For ZnGeN2 (Pna2_1), we seek the thickness of a film with (100) faces that brings the mean nearest-neighbour distance to 1.8585 Å, allowing a deviation of 0.0030 Å. The values come from VASP calculations with PBEsol. Calculations are available at 5.4, 8.2, 10.9 and 13.6 Å and at no other settings.

The search opens with a run at 8.2 Å, which gives 1.8337 Å.

Because one result cannot indicate the direction, and this one lies below the target, a second point at 13.6 Å is calculated. It comes out at 1.8604 Å.

That is close enough to the target of 1.8585 Å, so no further run is needed.